Screening of crystals that contain germanium by mean nearest-neighbour distance

Calculations with r2SCAN in VASP were made, one candidate at a time, to find which of 10 crystals that contain germanium had a mean nearest-neighbour distance of 2.0909 Å within 0.0200 Å.

For all candidates the mean atomic mass was known in advance:

| candidate | structure | mean atomic mass (u) |
|---|---|---|
| ZrSi2GeO8 | P-1 | 29.0 |
| Ti4Co7Si3Ge3 | R3m | 53.3 |
| ZrTiGe2O6 | P4/mmm | 38.0 |
| W2GeC | P6_3/mmc | 113.1 |
| ZrSi5Ge6 | P3m1 | 55.6 |
| V3Ge4Sn | P-43m | 70.3 |
| ZrTi3Si2Ge2 | Pm | 54.5 |
| GeSn2Pb4C | P3m1 | 143.9 |
| TiGe | zinc blende | 60.2 |
| Ge3SnTe2S2 | P4/mmm | 82.0 |

Previous results for crystals that contain germanium indicated that the mean nearest-neighbour distance mostly rose with the mean atomic mass, those with a higher mean atomic mass having a larger mean nearest-neighbour distance. The search followed this.

1. The search began with ZrTi3Si2Ge2, which gave 2.5569 Å.
2. Since the value exceeded the target, ZrSi2GeO8, with its lower mean atomic mass of 29.0 u, was taken next, giving 1.8112 Å.
3. Drawing a straight line through the last two results gave a mean atomic mass of about 38.6 u. ZrTiGe2O6, at 38.0 u, was closest among those left and gave 2.1033 Å.

The crystal sought had been found, after three runs.